Question: what biaxial strain in its plane gives ZrSeS (single layer) a band gap of 0.792 eV, within 0.010 eV? The runs below use PBE as implemented in SIESTA 5.4.2. Available settings: 0, +0.5, +1 and +2 %. Calculations at other settings are not possible.

The first run, at 0 %, gives 0.730 eV. My first run used the setting at one end of the range, and its result came out too low. That leaves only settings on one side, so I ran +0.5 % next, which gives 0.788 eV. This meets the target within the tolerance, which ends the search after two runs.